**The biaxial strain in the (10-10) plane at which CoCu (WC type) attains a given strain normal to the plane**

To determine the biaxial strain in the (10-10) plane at which CoCu (WC type) attains a strain normal to the plane of −0.851 %, within 0.200 %, a series of MEAM calculations was carried out in LAMMPS 22 Jul 2025. Only the settings -1.6, -0.8, +0.8 and +1.6 % can be examined, as the runs are restricted to these values.

The search begins at −0.8 %, where the value is 0.821 %. Because a crystal that is stretched in a plane usually gets thinner across it, a result that is too high points to the side of the range where +1.6 % lies, and the run at that setting gave −1.561 %. Drawing a straight line through the last two points suggests a setting of about +0.88 %. The calculation at +0.8 %, the nearest possible value, gives −0.793 %. With −0.793 % at +0.8 %, the value agrees with the target of −0.851 %, which completes the search.